Which of these 10 crystals that contain cadmium has a density of 5.5 g/cm³, give or take 0.2 g/cm³? One candidate at a time, PET-OMat-S calculations in UPET answer that.

The mean atomic mass is already known for every candidate, as listed below.

| candidate | mean atomic mass (u) |
|---|---|
| Cd2HgSe2S (Imm2) | 103 |
| CdOs4PbB4 (Cmmm) | 112 |
| CdCu2SnSe4 (I-42m) | 84 |
| MnCdTe2 (I-42d) | 106 |
| MgCdC2S6 (R-3) | 35 |
| CdS (zinc blende) | 72 |
| Cd3Hg3SeS5 (Cm) | 98 |
| BeCd2PbSe4 (Pmm2) | 95 |
| Be2Cd5S7 (R3m) | 57 |
| CdFe4PbB4 (Cmmm) | 59 |

To pick the next candidate, it helps that earlier results for crystals that contain cadmium show the density mostly rising with the mean atomic mass: a higher mean atomic mass tends to mean a higher density.

Starting with Cd2HgSe2S, the result is 5.9 g/cm³.

That is too high, so a crystal with a lower mean atomic mass comes next: Cd3Hg3SeS5, whose mean atomic mass is 98 u. It gives 6.0 g/cm³.

Here Cd3Hg3SeS5 breaks the rule of thumb, moving away from the target, so more than mean atomic mass matters. Since the result is above the target, I picked BeCd2PbSe4, with a lower mean atomic mass of 95 u, and got 5.6 g/cm³.

Close enough: this is the crystal that was wanted.